The question is which of 13 crystals of space group Pm has a volume per atom of 21.6 Å³, within 0.4 Å³. We calculate the volume per atom one candidate at a time, with PBE+D3(BJ) in VASP. We already know the mean atomic mass of all candidates, as follows.

| candidate | mean atomic mass (u) |
|---|---|
| GaSbTeSe2 | 95 |
| Sb8Te4SeS7 | 89 |
| ZrTiS6 | 41 |
| Bi2As2Te3Se3 | 119 |
| ReMo3S8 | 61 |
| Re2WMoTe8 | 139 |
| HfPtTe2Se2 | 131 |
| TiMoS4 | 45 |
| AlInSbN | 69 |
| HfPtSe2S2 | 99 |
| ZrTaTe3S | 115 |
| HfSeS | 97 |
| Ti3MoTe3Se4S | 81 |

For crystals of space group Pm, earlier results suggest that where the mean atomic mass is higher, the volume per atom is mostly larger as well. That points us toward the next candidate. The first candidate is GaSbTeSe2, and its volume per atom comes out as 25.4 Å³. Too high. The next candidate, ReMo3S8, has a lower mean atomic mass of 61 u and gives 17.1 Å³. The straight line through the two most recent results meets the target at a mean atomic mass near 79 u. So Ti3MoTe3Se4S is next, at 81 u, and it gives 21.6 Å³. That matches the target of 21.6 Å³, so this crystal is the one sought.